The aim is to find, among 12 single layers, a crystal with an electron affinity of 5.514 eV, allowing 0.080 eV. Calculations with SCAN in VASP 6.6.1 are done for one candidate after another. Structural relaxation had been carried out beforehand with r2SCAN+D3(BJ), and these structures were used without change.

The band gap of every candidate is already known from earlier calculations and is collected below.

| candidate | band gap (eV) |
|---|---|
| BiSb3Te2Se4 | 0.99 |
| Bi2S3 | 1.34 |
| PbI2 | 2.84 |
| Zr2PtSnS8 | 1.29 |
| WS2 | 1.93 |
| Bi2Sb2Te5S | 0.73 |
| ZnCdBr2Cl2 | 4.16 |
| W2MoS6 | 1.80 |
| ZnI2 | 3.26 |
| GeSn2Se6 | 0.62 |
| CdMoTeO6 | 3.53 |
| InSe | 1.92 |

The choice of candidates is guided by earlier results for single layers, in which a larger band gap usually came with a smaller electron affinity. Starting with InSe, we obtain an electron affinity of 4.280 eV. This is too low, so a crystal with a smaller band gap is chosen next: GeSn2Se6, with a band gap of 0.62 eV. It gives 5.494 eV. Since this result falls within the tolerance, this is the crystal that was sought, found after two runs.